Which of 15 crystals of space group Cmmm has a density of 9.547 g/cm³, within 0.300 g/cm³? The density is calculated with PBEsol in the unnamed plane-wave code, one candidate at a time.

Each candidate's mean atomic mass is known beforehand and listed below.

| candidate | mean atomic mass (u) |
|---|---|
| HfTiN | 80.12 |
| TiNbSe4 | 76.11 |
| BaMgC4 | 34.95 |
| TaWO4 | 71.46 |
| V3PbO8 | 40.67 |
| Ta2SiGe | 115.65 |
| Al3Pd5 | 76.63 |
| Bi4TeSO4 | 105.96 |
| Al14NiPt | 39.47 |
| Cs2Sn2I3Br3 | 112.37 |
| TaNbO5 | 50.55 |
| VWO4 | 49.80 |
| TiAl2 | 33.94 |
| BaSrO4 | 48.16 |
| InMoO4 | 45.79 |

Among crystals of space group Cmmm, those with a higher mean atomic mass have mostly had a higher density in earlier results, and the choice of candidates follows this.

For BaSrO4, the first candidate, the density is 5.358 g/cm³.

To bring the value up, HfTiN with a higher mean atomic mass (80.12 u) is calculated next: 9.824 g/cm³.

With the result inside the tolerance of the target, this crystal is the one sought. The search took two runs.